For Cs2WCl6 (Fm-3m), the thickness of a film with (110) faces is varied until the density of states near the Fermi level comes to 1.42 states/eV per atom within 0.02 states/eV per atom. Runs use Quantum ESPRESSO with PBEsol. Calculations can be run at 3.6, 7.2, 10.7 and 14.3 Å and at no other settings.

At 10.7 Å, the first calculation gives 1.47 states/eV per atom.

This is too high, and one run does not show which way to go, so a second run is made at 7.2 Å. It gives 1.48 states/eV per atom.

The last step moved away from the target, so 14.3 Å, in the opposite direction, is tried next. It gives 1.42 states/eV per atom.

The tolerance is met, which completes the search after three runs.